I search 13 crystals of four elements for an effective hole mass of 0.99 mₑ, allowing 0.08 mₑ. One candidate at a time, I compute the effective hole mass with r2SCAN in the unnamed code. Here is the band gap of each candidate as known from earlier calculations.

```
candidate    structure  band gap (eV)
YTiAl2O6         I-42m          0.560
LaMnBiO         P4/nmm          0.645
Na3SbSeS3          R3m          2.153
Sc2AlInO6        P-6m2          3.023
AlGa2In3N6          Cm          1.059
MgZn3C4N8         R-3m          2.462
Al3In2As3P2        R3m          1.280
AlGaCu2Te4         I-4          0.965
Lu6AlGaO12         R-3          4.625
ZrTiZn2O6           R3          3.528
LiAl3As2Se2      P-4m2          2.263
BaCaTi2O6         Amm2          2.593
MgCd5Se3S3        P3m1          1.226
```

Among crystals of four elements, a larger band gap has mostly gone with a larger effective hole mass in earlier results, and this guides my choice.

The first candidate is ZrTiZn2O6. Its effective hole mass is 2.62 mₑ. The value is too high, so the next candidate is AlGa2In3N6, with a smaller band gap of 1.059 eV. It yields 0.36 mₑ. A straight line through the last two results puts the target at a band gap of about 1.747 eV. Of the crystals left, Na3SbSeS3 comes nearest (2.153 eV), and it gives 0.94 mₑ. That matches the target of 0.99 mₑ within the tolerance, so I stop here.